Calculations with MACE-MPA-0 in MACE 0.3.16 were made, one candidate at a time, to find which of 14 crystals that contain oxygen had a density of 2.909 g/cm³ within 0.200 g/cm³.

Each candidate's mean atomic mass, known beforehand, is given in the table below.

| candidate | mean atomic mass (u) |
|---|---|
| Li4GeSn3N4O4 (P1) | 36.0 |
| LiPO2 (R-3m) | 17.5 |
| SnPb3O6 (R-3) | 83.6 |
| LaLuO3 (P2_1/m) | 72.4 |
| CdBi2O6 (Pmn2_1) | 69.6 |
| W3MoO12 (Pmmm) | 52.5 |
| Ca2HfRuO6 (I4/m) | 45.6 |
| LuAl3O6 (R3) | 35.2 |
| Cs2CuAuO2 (C2/m) | 93.1 |
| AlIn3Cd2O8 (R-3m) | 51.7 |
| Sr3SO2 (P-3m1) | 54.5 |
| Ba2SrSi6N2O12 (P3) | 32.6 |
| ScNbO4 (P2/c) | 33.6 |
| InCu7O4 (P2/m) | 52.0 |

For crystals that contain oxygen, a higher mean atomic mass had mostly gone with a higher density in earlier results, and this was used to decide which candidate to try.

The search began with ScNbO4, which gave 4.630 g/cm³.

Too high, so the search moved to a lower mean atomic mass, choosing LiPO2 at 17.5 u. It gave 2.994 g/cm³.

Target met: LiPO2, with 2.994 g/cm³, after two runs.